The aim is a density of 9.002 g/cm³ for NbMo (Cmmm), within 0.030 g/cm³, by changing the biaxial strain in the (100) plane. Each setting was calculated with PBE, using SIESTA. Keep in mind that we can only run the calculations at -1.5, 0, +1.5 and +3 %, so the answer has to be one of those settings.

A first run at 0 % gives 9.276 g/cm³. The current result is too high, and stretching a crystal usually lowers its density. Putting those two together, the next setting to try was +1.5 %. It gave 9.107 g/cm³. From the last two runs, a linear estimate gives about +2.4 %. Taking the nearest available setting, +3 %, the result is 8.939 g/cm³. Neither +1.5 % nor +3 % gives a value within the tolerance, although the target of 9.002 g/cm³ lies between their results and they are adjacent settings. The closest is +3 %, with 8.939 g/cm³. A linear estimate places the target at about +2.4 %.

Below are all the runs described above, listed in the order I made them.

| strain (%) | density (g/cm³) |
|---|---|
| 0 | 9.276 |
| 1.5 | 9.107 |
| 3 | 8.939 |